This memo tracks a search on TiNbAl2Ru4 (P4/mmm). The biaxial strain in the (001) plane is varied until the mean nearest-neighbour distance is 2.650 Å within 0.002 Å. All runs use r2SCAN in VASP. The run grid is fixed at -2, -1, 0, +1 and +2 %. Points between these settings cannot be run.

Start at 0 %. Result: 2.640 Å. Current result: too low. From physics, stretching a crystal usually moves its atoms apart. So the search moves to +2 %. Result: 2.663 Å. By a straight line through the last two results, the target lies at about +0.9 %. Closest setting: +1 %. It gives 2.651 Å. The target was 2.650 Å. This result is within the tolerance, so the search stops.